### Volume per atom as a selection criterion for crystals of space group Pmm2

A volume per atom of 13.42 Å³, within 0.70 Å³, is the target of this search among 12 crystals of space group Pmm2. For each candidate, the volume per atom is obtained from a separate PBE calculation in VASP 6.6.1.

For all candidates, the mean atomic mass is available in advance, as listed below.

| candidate | mean atomic mass (u) |
|---|---|
| Sr2TaBiO6 | 66.12 |
| Sc3Ge2BiTe4Se4 | 93.96 |
| AlAg6Bi | 110.40 |
| Cu12Sn3Sb | 77.53 |
| BaSrHfPbO6 | 70.66 |
| HfCrN2 | 64.62 |
| ZrCu6Mo | 71.06 |
| Ta2Se5 | 108.11 |
| YScAl2Ga2N6 | 34.28 |
| Mn2Ni6Pd3Pt | 81.36 |
| Ba3FeHg10 | 176.70 |
| MgCdSeS | 61.94 |

The choice of candidates is guided by earlier results for crystals of space group Pmm2, in which a higher mean atomic mass mostly goes with a larger volume per atom. The calculation of HfCrN2 is carried out first and gives 10.06 Å³. This result is below the target, so a crystal with a higher mean atomic mass is taken next: Cu12Sn3Sb, whose mean atomic mass is 77.53 u. It gives 14.77 Å³. Drawing a straight line through the last two points, the target should sit near a mean atomic mass of 73.83 u. ZrCu6Mo is nearest among those left, with 71.06 u, and comes out at 13.76 Å³. The search ends here, since this crystal reaches the target of 13.42 Å³ within the tolerance after three runs.